Reaching a wanted density of states near the Fermi level in MoGe2 (Pnma) by adjusting the thickness of a film with (001) faces

We now ask at which thickness of a film with (001) faces the density of states near the Fermi level of MoGe2 (Pnma) reaches 0.8 states/eV per atom, to within 0.1 states/eV per atom, and we answer this with calculations using LDA in SIESTA. All crystal structures had first been relaxed with PBEsol, and the calculations were then carried out on those structures. In answering this, we are restricted to the settings at which a run can be made, namely 4.3, 8.5, 12.8 and 17.1 Å.

Starting at 17.1 Å, we obtain 0.3 states/eV per atom.
The first run was made at one end of the range of settings, and its value came out too low. Only settings on one side of it are left to try, so we turn next to 8.5 Å, which gives 0.5 states/eV per atom.
Since the last step helped but did not reach the target, we go further, to 4.3 Å, where the calculation gives 0.8 states/eV per atom.
The target is met at 4.3 Å with 0.8 states/eV per atom, and the search has taken three runs.